This part looks for a crystal among 9 crystals that contain arsenic whose maximum zone-centre phonon frequency without LO shift is 253 cm⁻¹, with a tolerance of 20 cm⁻¹. Candidates are calculated one after the other with LDA, using CP2K 2026.2.

The mean nearest-neighbour distance of each candidate is already known from earlier calculations and is listed in the table below.

```
candidate,mean nearest-neighbour distance (Å)
GePbAsP (R3m),2.405
GePbAs2 (R3m),2.485
AlIn2AsN2 (Imm2),2.058
Ga7AsP6 (R3m),2.344
InAgAsCl (P3m1),2.530
Al3As2P (I-4m2),2.400
GaAs (wurtzite),2.431
GaBAsN (P-6m2),1.881
Ga2SbAs (P3m1),2.489
```

Earlier results for crystals that contain arsenic show that those with a larger mean nearest-neighbour distance mostly have a lower value of the maximum zone-centre phonon frequency without LO shift. This was used to guide the choice of candidates. The search starts with Al3As2P, which gives 433 cm⁻¹. Since the result is above the target, a crystal with a larger mean nearest-neighbour distance is chosen next. This is InAgAsCl, whose mean nearest-neighbour distance is 2.530 Å, and it gives 244 cm⁻¹. This matches the target of 253 cm⁻¹ within the tolerance, so the search among the crystals ends here.